Search among crystals that contain cadmium for a given band gap

Among 10 crystals that contain cadmium, a crystal with a band gap of 2.8 eV ± 0.1 eV is sought. Candidates are calculated one by one with r2SCAN in the unnamed plane-wave code. For all candidates the mean atomic mass is available in advance, as listed below.

```
candidate    structure  mean atomic mass (u)
MgCd5S6           P3m1                    65
ZnCd3Te2S2        Cmm2                    90
InCd3       Cu3Au type                   113
Mg5CdTe6            Pm                    83
CdCN2             R-3m                    38
CdAg5Ge2          Pmm2                   100
Cd2As2O7          C2/m                    44
Cd4CuPt         P4/mmm                   118
Mg2CdHg3O6          R3                    72
ZnCd2Te3        Cmc2_1                   112
```

Among crystals that contain cadmium, a higher mean atomic mass mostly goes with a smaller band gap, according to earlier results. The choice of the next candidate follows this trend. Run 1: InCd3, band gap 0.0 eV. The value is below the target. The next candidate, Cd2As2O7, has a lower mean atomic mass (44 u) and gives 2.5 eV. This is too low, so a crystal with a lower mean atomic mass is next: CdCN2, with a mean atomic mass of 38 u. It gives 2.8 eV. CdCN2 meets the target with 2.8 eV, after three runs.